## How the biaxial strain in the (001) plane sets the density of KMnP (P4/nmm)

Suppose we need the density of KMnP (P4/nmm) to be 2.75 g/cm³, to within 0.01 g/cm³. At which biaxial strain in the (001) plane does that happen? Calculations with PBE in VASP can tell us. Before you choose, check which settings are available. The calculations exist only for -3, -1.5, 0, +1.5 and +3 %.

As a first run, we take 0 %. This gives 2.70 g/cm³.

So far the value is too low. Since stretching a crystal usually lowers its density, the next setting should lie on the side this points to, so we try -1.5 %. It gives 2.76 g/cm³. With 2.76 g/cm³ at -1.5 %, we have reached the target. The search took two runs.